### Biaxial strain in the (110) plane as a means of setting the in-plane stress of BaTiO3 (P4mm)

Calculations with PET-OMAD-S, run in UPET, are used to locate the biaxial strain in the (110) plane at which the in-plane stress of BaTiO3 (P4mm) comes to -3.6 GPa, with a tolerance of 0.6 GPa. Calculations are available at -2.4, -1.2, +1.2 and +2.4 % and at no other settings.

Starting at -2.4 % gives a value of -7.2 GPa. With the current result too low, the next step follows from the fact that more stretching needs more tensile stress. That step is -1.2 %, and its value is -3.4 GPa. This lies within the tolerance of the target, and the search ends after two runs. An interpolation between the runs places the exact value of -3.6 GPa at about -1.26 %.